A screen of crystals of space group P-62m by maximum atomic spin moment

This page records a search among 13 crystals of space group P-62m for a maximum atomic spin moment of 1.3 μB (tolerance 0.1 μB). Each candidate was calculated individually with LDA as implemented in GPAW. The geometries were taken from an earlier relaxation performed with PBEsol. Values of the density of states near the Fermi level from earlier calculations are available for all candidates and are shown in the table.

```
candidate    DOS within 0.2 eV of the Fermi level (states/eV per atom)
Zr3Co3SiGe2                                                       0.79
MnNiP                                                             0.66
Li6CoPb2                                                          0.67
NbMnSi                                                            0.77
Ti3Co3SiGe2                                                       0.85
MnAuP                                                             0.76
CoRhAs                                                            1.26
Co3W3SiGe2                                                        1.35
TiCoGe                                                            0.83
MnCoP                                                             0.80
MnRuAs                                                            0.68
CeHgPd                                                            2.64
CoMoGe                                                            1.38
```

The selection is guided by earlier results for crystals of space group P-62m: in these, a higher density of states near the Fermi level mostly goes with a smaller maximum atomic spin moment. The value obtained for TiCoGe, the starting candidate, is 0.0 μB. To raise the result, a candidate with a lower density of states near the Fermi level is needed. Li6CoPb2, at 0.67 states/eV per atom, gives 1.3 μB. The search ends with Li6CoPb2, whose value of 1.3 μB meets the target. In total, two runs were needed.